Here the biaxial strain in the (0001) plane is varied until the calculated density of NbWSe3S (P3m1) lies within 0.02 g/cm³ of 7.49 g/cm³. All runs use PBE+D3(BJ) in GPAW. The available settings are -1, 0, +1 and +2 %, and runs at any other setting are not possible.

At 0 %, the starting point, the result is 7.63 g/cm³. The value obtained so far is too high. Because stretching a crystal usually lowers its density, the search moves to +2 %, which gives 7.38 g/cm³. A straight line through the last two runs reaches the target at about +1.1 %. The nearest available setting is +1 %, which gives 7.50 g/cm³. This meets the target within the allowed tolerance, and the search ends with three runs in total.